Finding the biaxial strain in the (001) plane that gives AlCo2CuO4 (C2/m) a chosen mean nearest-neighbour distance

Our target is a mean nearest-neighbour distance of 1.917 Å for AlCo2CuO4 (C2/m), with a tolerance of 0.001 Å. The setting we vary is the biaxial strain in the (001) plane, and each run uses PBE in SIESTA 5.4.2. Calculations are available only at the following settings: -1.5, -0.75, 0, +0.75 and +1.5 %.

We start at -1.5 % and obtain 1.889 Å. The next run uses 0 %. It was chosen because the value so far is too low and because stretching a crystal usually moves its atoms apart. The result is 1.905 Å.

That step helped but did not reach the target. A run further on, at +0.75 %, gives 1.911 Å. Drawing a straight line through the last two results, we expect the target near +1.50 %. We run the closest available setting, +1.5 %, and get 1.917 Å. This meets the target within the tolerance, and the search is complete after four runs.